We look for the biaxial strain in the (110) plane at which LuH2 (fluorite) has a density of 9.544 g/cm³, within 0.020 g/cm³. The runs use PBEsol in the unnamed plane-wave code. Admissible settings: -0.75, 0, +0.75 and +1.5 %. No intermediate values can be computed.

The first run, at +1.5 %, gives 9.437 g/cm³.

The current result is too low. It is known that stretching a crystal usually lowers its density. The search therefore moves to +0.75 %, which yields 9.540 g/cm³. This meets the target: at +0.75 %, the value is 9.540 g/cm³. The search took two runs.